At what strain along [1-100] under uniaxial stress does the uniaxial stress of ZrSnSe2S2 (P3m1) come to 1.7 GPa, within 0.2 GPa? Calculations with PET-MAD-S 1.6+D3(BJ) in UPET answer this. The available settings are limited to -2, -1, +1 and +2 %.

Starting at +2 %, the result is 2.1 GPa.

Our current value is too high, and more stretching needs more tensile stress. The search therefore moves to +1 %, which gives 1.1 GPa. No setting reaches the target. The settings +1 % and +2 % are neighbours, and the target of 1.7 GPa lies between their results, but neither result is within the tolerance. The closer one is +2 %, with 2.1 GPa. A straight line between the two results would reach the target at about +1.6 %.